Goal: find which of 11 crystals that contain niobium comes to a formation energy of -0.3081 eV/atom, within 0.0600 eV/atom. I ran LDA in VASP, one candidate after another. From earlier calculations I have the volume per atom for every candidate:

| candidate | structure | volume per atom (Å³) |
|---|---|---|
| HfNb2C | P6_3/mmc | 15.6 |
| TiNbCrN3 | P-3m1 | 9.3 |
| Ta2NbCN2 | Amm2 | 11.3 |
| Cs2TaNbO6 | P4/mmm | 13.5 |
| HfNb5N6 | C2/m | 10.5 |
| NbW2C2N | P3m1 | 10.3 |
| TiTaNbC3 | P3m1 | 10.5 |
| TiNbMo2 | Heusler | 15.5 |
| ZrNbN2 | P3m1 | 13.7 |
| NbMo3 | Immm | 15.6 |
| TiNbMo2 | F-43m | 15.5 |

I chose the next candidate using a trend from earlier results for crystals that contain niobium: where the volume per atom is larger, the formation energy is mostly higher as well.

I began with TiNbCrN3 and got -1.3509 eV/atom. That is too low, so next is a crystal with a larger volume per atom: Cs2TaNbO6, with 13.5 Å³. It gives -2.7799 eV/atom. Cs2TaNbO6 broke the rule of thumb, moving away from the target, so volume per atom is only a rough guide. The search continued. Since the result is below the target, I picked HfNb2C, with a larger volume per atom of 15.6 Å³. Its result is -0.2865 eV/atom. This crystal fits the target within the tolerance, and I stopped the search after three runs.